### Electron affinity of SiC (wurtzite) as a function of thickness of a hydrogen-capped film with (11-20) faces

The task: find the thickness of a hydrogen-capped film with (11-20) faces at which the electron affinity of SiC (wurtzite) comes to 2.002 eV, within 0.020 eV. The runs use PBEsol in SIESTA. Only a limited set of settings is available. It consists of 6.2, 7.7, 9.2 and 10.8 Å.

We start at 9.2 Å. The result is 2.365 eV. That is too high. One run does not show which way to go. So a second run follows at 6.2 Å. It gives 1.994 eV. The result matches 2.002 eV within the tolerance. We stop here.